### Selecting from crystals that contain hafnium by Fermi velocity

This section searches 13 crystals that contain hafnium for one with a Fermi velocity of 4.8 ×10⁵ m/s, within 0.2 ×10⁵ m/s, calculating one candidate at a time with LAK in VASP 6.6.1. Before these calculations, all structures had been relaxed with r2SCAN. Below, each candidate appears with its known mean atomic mass.

| candidate | mean atomic mass (u) |
|---|---|
| HfTaSiC (R3m) | 99.88 |
| Hf2AlC (Imm2) | 98.99 |
| HfMoCN (R3m) | 75.11 |
| Hf2GeC (Imm2) | 110.41 |
| Hf2TaC (Imm2) | 137.49 |
| HfGeSnC (P3m1) | 95.46 |
| HfWN2 (P-6m2) | 97.59 |
| ScHfN2 (R-3m) | 62.87 |
| HfMoSiC (R3m) | 78.63 |
| Hf2SiC (Imm2) | 99.27 |
| HfTiCN (P4/mmm) | 63.09 |
| HfTiC (R3m) | 79.46 |
| HfWSiC (R3m) | 100.61 |

Guiding the choice is a trend seen in earlier results for crystals that contain hafnium: a higher mean atomic mass mostly goes with a lower Fermi velocity.

The search begins with HfMoSiC, which gives 3.7 ×10⁵ m/s. For HfTiCN, chosen for its lower mean atomic mass of 63.09 u after a result that was too low, the calculation gives 6.9 ×10⁵ m/s. According to a straight line through the last two results, the target corresponds to a mean atomic mass near 73.29 u. HfMoCN, whose mean atomic mass of 75.11 u is closest among those left, yields 5.4 ×10⁵ m/s. No untried candidate has a mean atomic mass between 75.11 u and 78.63 u, which is where the results and the search rule place the wanted crystal. The search therefore stops here. Of the crystals computed, HfMoCN came closest, with 5.4 ×10⁵ m/s.